### Picking a crystal with a set mean nearest-neighbour distance from crystals of two elements

The question is which of 12 crystals of two elements has a mean nearest-neighbour distance of 2.92 Å, within 0.03 Å. The mean nearest-neighbour distance is calculated with PBEsol in GPAW 26.7.0, one candidate at a time.

Already known for every crystal is the mean atomic mass, given in the table below.

| candidate | structure | mean atomic mass (u) |
|---|---|---|
| LiSi | Immm | 17.5 |
| Al5Cu | P4/mmm | 33.1 |
| NbO2 | rutile | 41.6 |
| In2S3 | R-3c | 65.2 |
| Si7Sn9 | Cmm2 | 79.1 |
| TaAl | R-3m | 104.0 |
| CoCu | Pmm2 | 61.2 |
| WS2 | Fd-3m | 82.7 |
| Ta3In5 | Im-3m | 139.6 |
| GeSe | R3m | 75.8 |
| TiOs | CsCl type | 119.0 |
| SnO2 | P4_2/mnm | 50.2 |

Going by earlier results for crystals of two elements, those with a higher mean atomic mass mostly have a larger mean nearest-neighbour distance. This guides which one to try.

1. For NbO2, the first candidate, the calculation gives 2.01 Å.
2. Too low. Moving to a higher mean atomic mass, the next candidate is TiOs at 119.0 u, giving 2.65 Å.
3. That is too low, so a crystal with a higher mean atomic mass comes next: Ta3In5, whose mean atomic mass is 139.6 u. It gives 2.94 Å.

It falls within the tolerance, so the crystal has been found.